Among 11 crystals that contain iron, one is sought whose density of states near the Fermi level equals 0.51 states/eV per atom to within 0.03 states/eV per atom. Calculations with PBE in VASP are made for a single candidate at a time.

The candidates and their mean nearest-neighbour distance, as obtained in earlier calculations, are tabulated below.

```
candidate  structure  mean nearest-neighbour distance (Å)
Fe3Ni5Pt2       C2/m                                2.528
Fe2MoB4         Immm                                1.944
Fe2Co7Pd        P3m1                                2.476
Fe3NiC4           Cm                                1.727
Fe2PtRu       P4/mmm                                2.593
Fe2CoPd        P-6m2                                2.531
Fe5Rh4Ir        P4/m                                2.602
Ga2Fe3Ag3       Pmmm                                2.661
Fe4Ni           C2/m                                2.455
MnFe2CoB2         Cm                                2.130
Ga2FeCo       Pmc2_1                                2.510
```

Among crystals that contain iron, a larger mean nearest-neighbour distance has mostly gone with a higher density of states near the Fermi level in earlier results. This trend is used to choose which candidate to try.

The first candidate is Fe2Co7Pd, whose density of states near the Fermi level comes out at 1.06 states/eV per atom.

With the value above the target, a candidate with a smaller mean nearest-neighbour distance is needed, and MnFe2CoB2 (2.130 Å) gives 0.74 states/eV per atom.

Drawing a straight line through the two latest results gives a mean nearest-neighbour distance of about 1.881 Å. Fe2MoB4, with 1.944 Å, is the nearest of those remaining and gives 0.53 states/eV per atom.

With this the search is complete after three runs: this is the crystal required.